## Finding the biaxial strain in the (001) plane that gives BeSO4 (I-4) a chosen minimum direct gap

The goal is to find the biaxial strain in the (001) plane that gives BeSO4 (I-4) a minimum direct gap of 9.136 eV, within 0.020 eV. Calculations with HSE06@PBE in GPAW are used for this. These calculations start from structures that had already been relaxed with PBEsol. Runs are possible only at the following settings: -2.4, -1.2, 0, +1.2 and +2.4 %.

A first run is made at −2.4 %. It gives 9.370 eV.

A value above the target at the end of the range leaves only one direction open. The run with −1.2 % comes next and gives 9.294 eV.

A straight line through the last two runs reaches the target at about +1.3 %. The nearest available setting is +1.2 %. It gives 9.133 eV.

The result matches 9.136 eV within the tolerance. So the search stops after three runs.